The question for CaF2 (fluorite) is at which share of Ca replaced by Sr its Young's modulus reaches 95.59 GPa, within 1.00 GPa. I am answering it with PBEsol calculations in VASP 6.6.1. I can only run calculations at the following settings: 0, 25, 50, 75 and 100 %.

My first calculation was at 75 %. The result is 92.35 GPa. The value is below the target, and with a single point I cannot tell which way to move. I tried 50 % next and got 96.12 GPa. Since this is within the tolerance, no further runs were needed.